We search 10 films that contain tellurium for an ionisation energy of 4.4 eV within 0.1 eV, calculating each candidate separately with PBE in the unnamed plane-wave code.

Earlier calculations supply these values of the band gap for the candidates:

```
candidate            crystal structure    film  band gap (eV)
Ge2Sb2Te5(010)                      Cm  12.2 Å          0.536
Mg2Cd2TeSe3(11-20)                P3m1   6.6 Å          2.037
Zn2Hg2TeSe2S(11-20)                R3m   4.3 Å          1.668
ZnTe(110)                  zinc blende  10.9 Å          1.613
CdTe(110)                  zinc blende   7.0 Å          1.469
CdHg4TeSe4(010)                   Imm2   6.7 Å          0.597
SnPb2Te2Se(10-10)                P-3m1  15.7 Å          0.502
ZnCdTe2(11-20)                    P3m1  11.3 Å          1.521
Al2TeC(11-20)                      R3m   5.4 Å          0.192
Mg4TeSe3(11-20)                    R3m  10.8 Å          2.172
```

Earlier results for films that contain tellurium show that those with a larger band gap mostly have a higher ionisation energy. This guides the choice among the candidates.

The search begins with CdTe(110), which gives 5.3 eV. The result exceeds the target. We pick Al2TeC(11-20), with a smaller band gap of 0.192 eV, and obtain 4.4 eV. This crystal meets the target, and the search ends.